For Zn3Be2O5 (Imm2), the share of Zn replaced by Mg is varied until the lattice parameter c reaches 4.1287 Å within 0.0090 Å. All runs use MACE-MPA-0+D3(BJ) in MACE 0.3.16. Only the settings 0, 33.3, 66.7 and 100 % are supported for runs.

The initial run is made at 66.7 % and gives 4.0424 Å.

The result lies below the target. To find the direction, a second run at 0 % is needed, and it gives 4.1555 Å.

Between 0 % and 66.7 % the result crosses the target, so 33.3 % is tried next and gives 4.1129 Å.

Between 0 % and 33.3 % the result passes the target of 4.1287 Å, but both values stay outside the tolerance and no further setting is available. The best result is 4.1129 Å, at 33.3 %. A straight line through the two results reaches the target at about 21 %.